I search for the share of Ge replaced by Si that gives BaZrAl4Ge4 (P2/m) a longitudinal speed of sound of 5.45 km/s, within 0.05 km/s. The runs use MACE-MPA-0 in MACE 0.3.16. Keep in mind that the setup allows 25, 50, 75 and 100 % and nothing else.

The first run, at 100 %, gives 5.73 km/s.

The first run was made at an extreme of the available settings, and the value obtained was too high. Only the settings on one side therefore remain, and 50 % is taken next. It gives 5.12 km/s.

From the last two runs, a linear estimate gives about 77 %. The nearest available setting is 75 %, and there I get 5.44 km/s.

That result is close enough to 5.45 km/s, and the search ends after three runs.